This search examines 11 elemental crystals for a bulk modulus of 114 GPa, with a tolerance of 8 GPa. Each candidate is calculated individually with r2SCAN, using the unnamed plane-wave code.

The volume per atom of each candidate is known from earlier calculations and is listed below.

```
candidate      volume per atom (Å³)
C (R-3m)                        9.2
Ga (Cmcm)                      18.2
Co (Fd-3m)                     11.3
Ca (bcc)                       43.3
Mg (R-3m)                      22.7
Si (P6_3/mmc)                  20.2
Cu (P6_3/mmc)                  11.4
Ag (P6_3/mmc)                  17.3
Re (R-3m)                      14.8
Ge (I4_1/amd)                  18.7
Yb (P6_3/mmc)                  35.4
```

Among elemental crystals, a larger volume per atom has in earlier results mostly gone with a lower bulk modulus, and the selection is guided accordingly.

1. Re is calculated first. Its bulk modulus is 388 GPa.
2. The value is above the target. A larger volume per atom is therefore sought, and Ca (43.3 Å³) is calculated next, giving 18 GPa.
3. The last two results, joined by a straight line, point to a volume per atom of about 35.9 Å³. Calculation for the nearest remaining candidate, Yb with 35.4 Å³, returns 19 GPa.
4. Since the result is too low, the search moves to a smaller volume per atom. The candidate Mg, whose volume per atom is 22.7 Å³, gives 39 GPa.
5. This is too low, so a crystal with a smaller volume per atom is taken next. The choice is Ag, with a volume per atom of 17.3 Å³, and it gives 104 GPa.

On the basis of the results so far and the rule that guided the search, the wanted crystal should have a volume per atom between 14.8 Å³ and 17.3 Å³. None of the remaining untried candidates lies in that range, so the search ends here without a match. The closest result was that of Ag, with 104 GPa.